Mean nearest-neighbour distance of MnAl (CsCl type) as a function of shear strain between [110] and [001]

PBEsol calculations in GPAW locate the shear strain between [110] and [001] that gives MnAl (CsCl type) a mean nearest-neighbour distance of 2.520 Å, within 0.004 Å. The available runs cover 0, +1.5, +3 and +4.5 % and no settings in between.

We start at 0 % and obtain 2.528 Å. The search opens at the extreme end of the range, and the result there is too high. That leaves settings on one side only. We run +3 % next and obtain 2.492 Å.

The results at 0 % and +3 % fall on either side of the target, so we run +1.5 % in between and obtain 2.510 Å. No setting meets the tolerance. The target of 2.520 Å lies between the results for the neighbouring settings 0 % and +1.5 %, but neither result comes close enough. The nearer one is 0 %, with 2.528 Å, and a straight line between the two results reaches the target at about +0.7 %.